Among 15 crystals of the Cu3Au type, we look for one whose minimum optical phonon frequency lies within 3.0 cm⁻¹ of 71.0 cm⁻¹. The calculations use VASP at the r2SCAN level, one candidate at a time. The bulk modulus of each candidate is known from earlier calculations and is listed below.

```
candidate,bulk modulus (GPa)
YIn3,60.45
AuRh3,240.96
HfIr3,304.48
Cu3Pd,166.95
AuPt3,239.71
Ni3Sb,186.83
Cu3Ag,145.43
CdPt3,212.07
MnPt3,229.04
TiPt3,259.76
TaHg3,125.14
LaPd3,119.61
ThSn3,73.82
YPb3,54.62
Ag3Pt,137.02
```

In earlier results for crystals of the Cu3Au type, crystals whose bulk modulus is higher mostly have a minimum optical phonon frequency that is higher as well. This trend steers the search.

The first candidate is AuRh3, with a calculated minimum optical phonon frequency of 130.3 cm⁻¹.

Since the value is too high, ThSn3 is tried next because of its lower bulk modulus of 73.82 GPa. Its result is 72.5 cm⁻¹.

As this falls within the tolerance, the search ends with this crystal after two runs.